# Screening crystals of space group P4/mmm for a target formation energy

The question here is which of 9 crystals of space group P4/mmm has a formation energy of 0.3139 eV/atom, within 0.0700 eV/atom. The formation energy is calculated for one candidate at a time with r2SCAN in the unnamed code.

Earlier calculations already provide the mean nearest-neighbour distance for every candidate, and these values are collected in the following table.

| candidate | mean nearest-neighbour distance (Å) |
|---|---|
| NbWGe4 | 2.7193 |
| Ti3Cu2Mo | 2.6574 |
| TaNbAg2 | 2.7879 |
| Nb3In | 2.8729 |
| ZrTi2NbN4 | 2.1547 |
| ZnFe2Co4Si | 2.4143 |
| TaNbN2 | 2.1983 |
| K2TaNbO6 | 2.1607 |
| VCu3 | 2.5065 |

Since, among crystals of space group P4/mmm, the formation energy has mostly been higher where the mean nearest-neighbour distance is larger, the workflow takes this into account when choosing the next candidate.

The first candidate is TaNbN2, whose formation energy comes out as −1.0400 eV/atom.

This is too low, so the next candidate should have a larger mean nearest-neighbour distance. The choice is VCu3, whose mean nearest-neighbour distance is 2.5065 Å, and it gives 0.0619 eV/atom.

A straight line through the last two results puts the target at a mean nearest-neighbour distance of about 2.5770 Å. Of the remaining candidates, Ti3Cu2Mo comes closest with 2.6574 Å, and it gives −0.0927 eV/atom.

Here the rule of thumb fails: Ti3Cu2Mo moves the result away from the target, showing that the mean nearest-neighbour distance alone does not determine it. The workflow continues with another candidate. Since the result lies below the target, a crystal with a larger mean nearest-neighbour distance is taken next: TaNbAg2, at 2.7879 Å, which gives 0.3517 eV/atom.

This crystal is therefore the one the search was looking for, and the search ends after four runs.